Target: volume per atom of WMo (R3) equal to 15.94 Å³, within 0.02 Å³. The biaxial strain in the (10-10) plane needed is found from MACE-MPA-0 calculations in MACE. No settings other than -3.6, -2.4, -1.2 and 0 % can be run.

The search begins at 0 %, which gives 16.05 Å³. Result so far: too high. It is known that stretching a crystal usually gives it more volume. Accordingly, -2.4 % was run next and gave 15.81 Å³.

The last two runs, joined by a straight line, put the target near -1.1 %. At -1.2 %, the nearest available setting, 15.94 Å³ is obtained. This falls within the tolerance, so no further settings were tried.

The runs described above are tabulated below in order of execution.

| strain (%) | volume per atom (Å³) |
|---|---|
| 0 | 16.05 |
| -2.4 | 15.81 |
| -1.2 | 15.94 |